Goal: among 10 crystals of space group Cm, find one with a mean nearest-neighbour distance of 2.41 Å within 0.02 Å. Each candidate is calculated in turn with PBE+D3(BJ) using GPAW 26.7.0. Already known for every candidate is its mean atomic mass, given here.

```
candidate	mean atomic mass (u)
Ge2Sn2Se7S	80.63
Sn4Se3S5	72.67
HfNbSn2S8	63.77
Sb6Te4Se3S2	102.80
Bi4TeSeS4	117.07
Bi6Te4Se3S2	137.69
GePbAs2	107.42
Al6Se5S	49.07
W2Mo2SeS7	71.91
ZrMoS4	52.57
```

The choice is guided by earlier results for crystals of space group Cm: where the mean atomic mass is higher, the mean nearest-neighbour distance is mostly larger too. For Bi6Te4Se3S2, the first candidate, the mean nearest-neighbour distance is 2.94 Å. Since the result exceeds the target, ZrMoS4 follows, with a lower mean atomic mass of 52.57 u, and yields 2.44 Å. Too high. Turning to a lower mean atomic mass, the next candidate is Al6Se5S (49.07 u), which gives 2.42 Å. This is the crystal that was looked for. It meets 2.41 Å, and the search needed three runs.